# Which of the crystals that contain aluminium had the transverse speed of sound we wanted

The question was which of 15 crystals that contain aluminium had a transverse speed of sound of 4.045 km/s, within 0.100 km/s. We calculated the transverse speed of sound one candidate at a time, with PBEsol in the unnamed plane-wave code.

From earlier calculations we already had the volume per atom of each candidate, listed below.

```
candidate,structure,volume per atom (Å³)
Zn2AlAgTe4,I-42m,28.890
YAlO3,Imma,10.074
Na2Al2SeS3,C2,23.076
YAl4N5,I4/mmm,9.887
Al3Cu,C2/m,14.738
TaAl2Rh,P4/mmm,14.972
AlGaS3,R3c,17.499
ThAl8Cu4,I4/mmm,15.334
TaAlC2,R-3m,10.319
Al3NiAg,P3m1,15.297
AlGa2Sb3,C222_1,28.751
LaScAl2O6,P-3m1,11.764
V3Al2WC2,P3m1,12.057
AlGaBSb3,Imm2,24.891
YAl2N3,P2_1/m,10.611
```

Earlier work on crystals that contain aluminium had shown that a larger volume per atom mostly meant a lower transverse speed of sound, so we chose accordingly.

1. We started with AlGa2Sb3, which gave 2.443 km/s.
2. The value was too low. Next came AlGaS3, a crystal with a smaller volume per atom (17.499 Å³), and it gave 3.501 km/s.
3. Joining the last two results with a straight line, we put the target at a volume per atom of roughly 11.713 Å³. We took LaScAl2O6, the closest one left at 11.764 Å³, and got 3.834 km/s.
4. With the result below the target, we chose TaAlC2, which had a smaller volume per atom at 10.319 Å³, and got 4.002 km/s.

That matched 4.045 km/s, which made this the crystal we had been after.